This section looks at the in-plane stress of MgZn2O3 (I-4m2). We look for the biaxial strain in the (001) plane where it equals 0.806 GPa, within 0.200 GPa. All runs use rigid-ion Morse in LAMMPS. The runs are limited to -2.4, -1.2, +1.2 and +2.4 %.

The first result, at -1.2 %, is -0.971 GPa.

The value so far is too low. We know that more stretching needs more tensile stress. So the next run used +2.4 %. It gave 1.341 GPa.

The last two runs give a linear estimate of about +1.6 %. The nearest available setting is +1.2 %. It gives 0.770 GPa.

That is close enough to the target of 0.806 GPa. The search stops here.